### Picking out one of the crystals that contain carbon by its effective electron mass

Out of 10 crystals that contain carbon, which one has an effective electron mass of 0.39 mₑ within 0.02 mₑ? Candidates are calculated one at a time with PW91 in GPAW to answer this. The crystal structures were relaxed beforehand with PBEsol. Earlier calculations already give the band gap for every candidate, as listed here:

```json
[
  {"candidate": "Na2Mg2CS (P4mm)", "band gap (eV)": 0.70},
  {"candidate": "SiGeSnCO8 (Imm2)", "band gap (eV)": 1.93},
  {"candidate": "Na2CO3 (C2/m)", "band gap (eV)": 4.16},
  {"candidate": "CaCO3 (R-3c)", "band gap (eV)": 5.12},
  {"candidate": "CdCO3 (R-3c)", "band gap (eV)": 2.86},
  {"candidate": "Ag2CO3 (C2/m)", "band gap (eV)": 0.33},
  {"candidate": "GeC2O6 (C222)", "band gap (eV)": 4.35},
  {"candidate": "ZnCdC2O6 (R-3)", "band gap (eV)": 3.34},
  {"candidate": "ZnCdC2O6 (R32)", "band gap (eV)": 3.25},
  {"candidate": "SiSnC2O8 (Imm2)", "band gap (eV)": 2.04}
]
```

In earlier results for crystals that contain carbon, those with a larger band gap have mostly had a larger effective electron mass as well, and this guides the choice here.

Starting with ZnCdC2O6 (R32), the calculation gives 0.75 mₑ. Being too high, this calls for a candidate with a band gap that is smaller. SiSnC2O8, at 2.04 eV, gives 0.39 mₑ. This is the crystal we were looking for, so the search stops here.